My aim in this section is to find the shear strain between [1-100] and [11-20] at which BP (wurtzite) attains a band gap of 2.42 eV, to within 0.03 eV. The calculations were done with GFN1-xTB, using tblite 0.8.0. The available data are limited to the settings 0, +2.25, +4.5 and +6.75 %.

At 0 %, the starting point, the result is 2.57 eV.

I began at one end of the range of settings, and the result there was too high. All remaining candidates lie on the opposite side, so the second run uses +2.25 %. It gives 2.40 eV. This meets the target of 2.42 eV within the tolerance, which concludes the search.